# A crystal with a set longitudinal speed of sound, sought among crystals that contain antimony

Target: a longitudinal speed of sound of 2.99 km/s, within 0.07 km/s, among 9 crystals that contain antimony. Each candidate is calculated in turn with PBE in VASP.

Values of volume per atom from earlier calculations are given for each candidate in the table below.

| candidate | volume per atom (Å³) |
|---|---|
| In4Sb3As (P-43m) | 34.7 |
| Al4Bi2SbP (P3m1) | 29.0 |
| K2Pb2SbP (P3m1) | 36.1 |
| Al2SbAs (Pmn2_1) | 26.7 |
| AlGa2SbAs2 (P3m1) | 25.8 |
| In4SbAsP2 (Amm2) | 29.6 |
| Al2GaSbAs2 (P3m1) | 25.8 |
| BaMg2Sb2 (P-3m1) | 33.1 |
| Al4Sb3As (P-43m) | 28.5 |

Earlier results for crystals that contain antimony show that those with a larger volume per atom mostly have a lower longitudinal speed of sound. This was used to guide the choice. The first candidate is Al4Sb3As, with a longitudinal speed of sound of 4.85 km/s. The result is too high, so a crystal with a larger volume per atom is taken next: K2Pb2SbP, with 36.1 Å³. It gives 2.61 km/s. The last two results, joined by a straight line, point to a volume per atom of about 34.8 Å³. Nearest among those left is In4Sb3As (34.7 Å³), which gives 3.48 km/s. The search ends without a match. From the results so far and the rule of the search, the wanted crystal should have a volume per atom between 34.7 Å³ and 36.1 Å³, but none of the untried candidates falls in that range. The closest result was that of K2Pb2SbP, at 2.61 km/s.